At what share of Te replaced by Se does the formation energy of ZnBe2CdTe4 (Cm) come to -0.3401 eV/atom (within 0.0200 eV/atom)? To find out, we ran PBEsol calculations in the unnamed code. The available settings are 0, 25, 50, 75 and 100 %, and no others can be run.

We start at 50 % and get -0.4800 eV/atom.

That falls short of the target. To see which way to go we need a second run, at 0 %, and it gives -0.3402 eV/atom.

With that, the result is inside the tolerance and no further runs are needed.